## Candidates for a given band gap among crystals of space group I-4

The question addressed is which of 10 crystals of space group I-4 has a band gap of 2.410 eV, within 0.200 eV. The band gap is calculated one candidate at a time with r2SCAN in VASP. The structures used here had been relaxed beforehand with PBE. The following table gives the mean atomic mass, already known, for each candidate.

| candidate | mean atomic mass (u) |
|---|---|
| In2CuAgSe4 | 89.6 |
| Zr2SiPbO8 | 45.5 |
| Ti2VAlO8 | 25.1 |
| Si5GeN8 | 23.2 |
| Hf2VAlO8 | 46.9 |
| AgMo2BiO8 | 53.1 |
| TaReSb2O8 | 61.6 |
| SrCaWMoO8 | 44.6 |
| Mg4ScNbO8 | 25.9 |
| Zr2SiGeO8 | 34.3 |

Among crystals of space group I-4, a higher mean atomic mass has mostly been found together with a smaller band gap in earlier results. The choice of the next candidate is guided by this.

A first calculation was made for SrCaWMoO8, giving 4.073 eV. That is too high, so the next candidate should have a higher mean atomic mass: TaReSb2O8, with a mean atomic mass of 61.6 u. It gives 0.000 eV. The linear estimate based on the last two results is a mean atomic mass of about 51.5 u. Since AgMo2BiO8, with 53.1 u, comes nearest among the remaining candidates, it was chosen, and 2.350 eV was found. The result matches the target, 2.410 eV, and this crystal is accepted. The search is completed after three runs.